Which of these 10 crystals that contain indium comes to a Young's modulus of 61.4 GPa, within 9.0 GPa? Each is calculated in turn with PET-OMAD-S using UPET 0.3.1.

Previous calculations supply the following values of volume per atom:

| candidate | volume per atom (Å³) |
|---|---|
| ScAl2GaIn2N6 (Cm) | 12.747 |
| ZnIn2Se4 (I-4) | 26.452 |
| AlGaInB5N8 (Pm) | 8.222 |
| ScInN2 (R3m) | 14.819 |
| In3BiTe4Se2 (Imm2) | 28.368 |
| In4SbAs3 (P3m1) | 29.798 |
| Y2ScInN4 (Cm) | 13.105 |
| GaInS3 (Cm) | 21.034 |
| Sc5In2N7 (Immm) | 11.549 |
| YInAu2 (Heusler) | 20.365 |

Earlier results for crystals that contain indium show that those with a larger volume per atom mostly have a lower Young's modulus. This guides the choice among the candidates.

We begin with Sc5In2N7. Its Young's modulus comes out as 306.9 GPa. To lower the result, we choose In4SbAs3, whose volume per atom of 29.798 Å³ is larger. The calculation gives 56.8 GPa. This crystal is therefore the one sought, and the search ends after two runs.